For Al4Sb3As (Cm), I searched for the biaxial strain in the (010) plane that sets its density to 4.04 g/cm³, within 0.01 g/cm³, using PBE in SIESTA. I could only run the calculations at -1.5, -0.75, 0, +0.75 and +1.5 %, so the answer has to come from those settings.

My first run, at 0 %, gives 3.95 g/cm³.
So far the value was too low. It is well established that stretching a crystal usually lowers its density, so the next setting to try was -1.5 %, and it gave 4.04 g/cm³.
That result lies within the tolerance, so two runs were all it took.